Screening sheets that contain zirconium by in-plane Young's modulus

Here we search 11 sheets that contain zirconium for an in-plane Young's modulus of 51 N/m, to within 2 N/m. Each candidate is calculated in turn with SevenNet-l3i5, using SevenNet 0.13.0. For every candidate, earlier calculations provide the mean nearest-neighbour distance, listed below.

```
candidate,mean nearest-neighbour distance (Å)
ZrHf2Se3S3,2.60
Zr3SnS8,2.58
ZrHfI2N2,2.46
ZrHf2Se4S2,2.61
ZrTeSe,2.78
ZrHf2Se6,2.69
ZrS2,2.58
ZrHf2SeS5,2.57
ZrHfBr2N2,2.40
ZrHfN2Cl2,2.35
ZrHf2S6,2.56
```

In earlier results for sheets that contain zirconium, a lower in-plane Young's modulus mostly came with a larger mean nearest-neighbour distance, so the mean nearest-neighbour distance serves as a guide. The first candidate is ZrHfI2N2, with an in-plane Young's modulus of 100 N/m. That is too high, so a crystal with a larger mean nearest-neighbour distance is next: ZrTeSe, whose mean nearest-neighbour distance is 2.78 Å. It gives 43 N/m. The last two results, taken on a straight line, suggest a mean nearest-neighbour distance of roughly 2.74 Å. Nearest to that among the rest is ZrHf2Se6 (2.69 Å), giving 52 N/m. That is a match, which ends the search after three runs.